Among 15 crystals of three elements, the aim was to find one whose volume per atom is 22.982 Å³, give or take 0.600 Å³. Each candidate was calculated in turn with PET-MAD-S 1.6+D3(BJ), using UPET.

We already have the mean atomic mass for all of them, as listed here.

<table>
<tr><th>candidate</th><th>structure</th><th>mean atomic mass (u)</th></tr>
<tr><td>LuSc3N4</td><td>P-43m</td><td>45.73</td></tr>
<tr><td>VBS4</td><td>I-4</td><td>31.67</td></tr>
<tr><td>GeSnS4</td><td>I-4</td><td>53.26</td></tr>
<tr><td>HgIF</td><td>P-4m2</td><td>115.50</td></tr>
<tr><td>GaInO3</td><td>P6_3/mmc</td><td>46.51</td></tr>
<tr><td>ZnGa2S4</td><td>I-4</td><td>47.58</td></tr>
<tr><td>Y2Sc3N5</td><td>C2/m</td><td>38.27</td></tr>
<tr><td>ZnSnN2</td><td>R3m</td><td>53.03</td></tr>
<tr><td>In5SbP4</td><td>I-4m2</td><td>81.98</td></tr>
<tr><td>ScGaN2</td><td>P4/mmm</td><td>35.67</td></tr>
<tr><td>CuInS2</td><td>I-42d</td><td>60.62</td></tr>
<tr><td>WMoSe4</td><td>P-3m1</td><td>99.28</td></tr>
<tr><td>MgZnSe2</td><td>P-6m2</td><td>61.91</td></tr>
<tr><td>ZrPtSe4</td><td>P2/m</td><td>100.36</td></tr>
<tr><td>TiBr2Cl2</td><td>P2</td><td>55.71</td></tr>
</table>

Past results for crystals of three elements show the mean atomic mass and volume per atom rising together for the most part, with a higher mean atomic mass generally meaning a larger volume per atom. That shaped the order of the search.

I started with ZnSnN2, which came out at 13.412 Å³. Since the result is below the target, I picked ZrPtSe4, whose mean atomic mass is higher, at 100.36 u. It came out at 23.290 Å³. So this is the crystal in question, and the search ended after two runs.